Calculations with GLLB-SC in GPAW are used to find the strain along [111] under uniaxial stress at which the minimum direct gap of ZnTe (zinc blende) equals 1.88 eV to within 0.01 eV. Relaxed structures were taken from a prior step with r2SCAN. Within this work, runs are possible at 0, +0.5, +1 and +1.5 % and at no other settings.

Starting at 0 %, the calculation gives 1.96 eV. A value that is too high at an end of the range leaves just one direction to go. So the search moves to +1 %. This run gives 1.88 eV. Since this result is close enough to the target of 1.88 eV, the search ends.